**Selection by work function within a set of films with (111) faces**

Using r2SCAN in VASP 6.6.1, we calculated the work function for one candidate at a time in order to find which of 10 films with (111) faces reaches 2.38 eV within 0.10 eV. Values of mean nearest-neighbour distance for each candidate, taken from earlier calculations, are listed below.

```
candidate   crystal structure    film  mean nearest-neighbour distance (Å)
CdPt3(111)         Cu3Au type  11.5 Å                               2.7990
LuGa3(111)         Cu3Au type   7.2 Å                               2.8540
Sr(111)                   bcc   8.1 Å                               4.0468
Cu3Ag(111)         Cu3Au type   8.6 Å                               2.5690
Ba(111)                   fcc  10.7 Å                               4.4717
Ga2Au(111)       antifluorite   7.0 Å                               2.6128
Pd(111)                   fcc   4.5 Å                               2.7676
CoSi2(111)           fluorite  12.3 Å                               2.2808
TiNi3(111)         Cu3Au type   6.2 Å                               2.4866
Rh(111)                   fcc   4.4 Å                               2.6236
```

In previous work on films with (111) faces, crystals with a larger mean nearest-neighbour distance were found for the most part to have a smaller work function. This observation informed the order in which candidates were examined.

The initial candidate was CdPt3(111), whose work function came out at 4.99 eV. With the result above the target, the search moved to Ba(111), whose mean nearest-neighbour distance is larger at 4.4717 Å, and obtained 2.32 eV. This crystal thus satisfies the target of 2.38 eV and concludes the search.